The question addressed is at which strain along [1-100] under uniaxial stress the density of GaN (wurtzite) reaches 6.08 g/cm³, within 0.01 g/cm³. This is answered by PET-MAD-S 1.6 calculations in UPET. The choice of setting is confined to -1, 0, +1 and +2 %, as runs cannot be performed anywhere else.

A first run was made at 0 %, giving 6.11 g/cm³. With the value so far being too high, the search is moved towards +1 %, because stretching a crystal usually lowers its density. This run gives 6.08 g/cm³. The tolerance is met, so the search is ended here.